We search for the biaxial strain in its plane that brings the film height of VReS4 (single layer) to 3.12 Å within 0.01 Å, using AM05 in SIESTA 5.4.2. We can run calculations only at -2, -1, 0, +1 and +2 %.

We start at +1 % and obtain 3.05 Å. That is too low, and one run does not show which way to go, so the second run uses +2 %. It gives 3.03 Å. A straight line through the last two runs reaches the target at about −2.5 %. The nearest available setting is −2 %, which gives 3.12 Å. The target is met at −2 %, where the value is 3.12 Å. The search uses three runs.

The table below gives the full sequence of runs, in the order in which we made them.

| strain (%) | height (Å) |
|---|---|
| 1 | 3.05 |
| 2 | 3.03 |
| −2 | 3.12 |